For CoSi2 (fluorite), the biaxial strain in the (110) plane is sought at which the in-plane stress equals 2.2 GPa within a tolerance of 0.5 GPa. The calculations use LDA in SIESTA. At settings other than -1.6, -0.8, +0.8 and +1.6 %, no runs could be done.

At −1.6 %, the first calculation yields −6.2 GPa.

The current result is too low, and more stretching needs more tensile stress. This fixes the side on which the next setting is chosen. At +0.8 % the calculation gives 2.5 GPa.

With this value the tolerance is met, and the search is complete.